We search 13 crystals of space group Pm for one with a band gap of 0.97 eV, give or take 0.03 eV, running HSE06 in PySCF for one candidate at a time. The structures come from an earlier relaxation with rev-vdW-DF2, a different method from the one used here.

The table below gives the mean atomic mass, known in advance, for each candidate.

```
candidate     mean atomic mass (u)
Ge2Sn2TeSe3                   93.4
Ge4SeS3                       58.2
Ge3SnTe2S2                    82.0
Ge3SnSe2S2                    69.8
Ge3SnSe4                      81.6
SnPbSeS                      109.2
Sn2Pb2Se3S                   115.1
GeSnSeS                       75.6
Ge2Sn2Se3S                    81.5
Ge3SnTeSe3                    87.6
GeSnTeSe                      99.5
Ge2Sn2TeSe2S                  87.5
Ge3SnTeSeS2                   75.9
```

Within crystals of space group Pm, earlier results show that a higher mean atomic mass mostly means a smaller band gap. The search relies on this rule for these crystals only.

We start with Ge4SeS3 and get 1.55 eV.

We need a lower value and turn to Ge2Sn2TeSe3, with a higher mean atomic mass of 93.4 u. It returns 0.84 eV.

We fit a straight line to the last two results and find a mean atomic mass of about 87.0 u. Among the rest, Ge2Sn2TeSe2S (87.5 u) is nearest. It gives 0.90 eV.

The linear estimate from the last two results points to a mean atomic mass near 80.6 u. The closest remaining candidate is Ge2Sn2Se3S, at 81.5 u. Result: 0.95 eV.

That settles it. This crystal is the one sought, found after four runs.